At what strain along [100] under uniaxial stress does the transverse strain of NiWMo2 (Cmm2) reach -0.60 %, to within 0.06 %? We answer this with calculations using PET-OMAD-S in UPET. The setting cannot be varied freely here, because results can be obtained at -1.6, -0.8, +0.8 and +1.6 % and at no other values.

At +0.8 %, the starting point, the result is -0.31 %.

So far the value is too high. Since a crystal that is stretched in one direction usually shrinks across it, the next setting should lie on the side that corrects this, and we therefore try +1.6 %, which gives -0.60 %.

The result is within the tolerance of the target, so we stop here, having made two runs.